Which of the crystals of space group I4/mmm that contain platinum has the required maximum atomic spin moment

Target: a maximum atomic spin moment of 0.71 μB, within 0.09 μB, among 11 crystals of space group I4/mmm that contain platinum. Candidates were calculated one by one with PBE in VASP.

For each candidate, the density of states near the Fermi level from earlier calculations is as follows:

```
candidate  DOS within 0.2 eV of the Fermi level (states/eV per atom)
MnPt4                                                          1.192
Ni2Pt                                                          1.570
Co3Ni2Pt2                                                      1.293
Fe2PdPt                                                        0.673
Fe2Co3Pt2                                                      1.071
Fe2Pt3                                                         0.681
Fe2NiPt                                                        0.625
Co2PdPt                                                        1.216
Ni2PdPt                                                        1.503
Fe4Pt                                                          0.939
HfCo2Pt2                                                       0.843
```

Earlier results for crystals of space group I4/mmm that contain platinum suggest that the maximum atomic spin moment is mostly smaller where the density of states near the Fermi level is higher, and the search uses this as a guide. We began with Co3Ni2Pt2, which gives 1.79 μB. The result is above the target, so we moved to Ni2Pt, whose density of states near the Fermi level is higher at 1.570 states/eV per atom. It gives 0.71 μB. So this is the one, and the search is complete after two runs.